### A search over the pressure for a wanted density of BaSe (rock salt)

The aim of this experiment is to find the pressure at which BaSe (rock salt) has a density of 5.177 g/cm³, with a tolerance of 0.040 g/cm³. The runs use PBEsol in Quantum ESPRESSO. Within this protocol, a run can be made at each of 0, 1.5, 3 and 6 GPa, and at no setting outside this list.

At 6 GPa, the starting point, the calculation gives 5.712 g/cm³. So far the result is too high. It is known that pressure raises the density. The search therefore continues with 1.5 GPa, and the calculation returns 5.272 g/cm³. The last two runs, joined by a straight line, point to roughly 0.5 GPa. The closest setting that can be used is 0 GPa, and it yields 5.094 g/cm³. Settings 0 GPa and 1.5 GPa are adjacent, and their results enclose the target of 5.177 g/cm³. Both miss it by more than the tolerance. The best available choice is 0 GPa, which gives 5.094 g/cm³. A straight line between the two points crosses the target near 0.7 GPa.